We look for the share of Bi replaced by Sb that brings the lattice parameter b of LiInBi8Te14 (P2/m) to 4.312 Å, allowing a tolerance of 0.004 Å. The calculations use LDA in SIESTA. Calculations are available only at 0, 12.5, 50 and 87.5 %, so the answer has to be one of these settings.

We begin at 12.5 % and obtain 4.347 Å.
The result lies above the target, and the direction is not yet known, so we add a run at 0 %. It gives 4.356 Å.
A linear estimate based on the last two results gives about 61 %. The closest setting available is 50 %, and there the result is 4.312 Å.
This lies within the tolerance, so 4.312 Å counts as reached after three runs in total.